Among 10 crystals that contain arsenic, a crystal with a maximum atomic spin moment of 6.86 μB (tolerance 0.20 μB) was sought. Each candidate was calculated in turn with PBE+U in VASP.

The table below records the volume per atom of each candidate, as obtained in earlier calculations.

| candidate | volume per atom (Å³) |
|---|---|
| Ni3As2O8 (Cmce) | 10.9 |
| K2FeAs2O7 (P-42_1m) | 17.6 |
| CsMnAs3O9 (R3) | 20.0 |
| Mg3NiAs2O9 (C2/m) | 12.4 |
| La2GdCd2As6 (C2/m) | 24.5 |
| RbCrAsO4 (P-1) | 17.6 |
| Gd6Co6AsP16 (I-43m) | 17.3 |
| Mn3SnAs4O16 (Pm) | 13.9 |
| VAgAs2O7 (P-1) | 13.4 |
| NaCoAsO4 (R-3) | 14.2 |

The choice was guided by earlier results for crystals that contain arsenic, among which a larger volume per atom mostly went with a larger maximum atomic spin moment.

1. The search started with RbCrAsO4, which gave 3.75 μB.
2. Too low. The next candidate, La2GdCd2As6, had a larger volume per atom (24.5 Å³) and gave 6.90 μB.

This crystal fulfilled the target, 6.86 μB, and the search ended after two runs.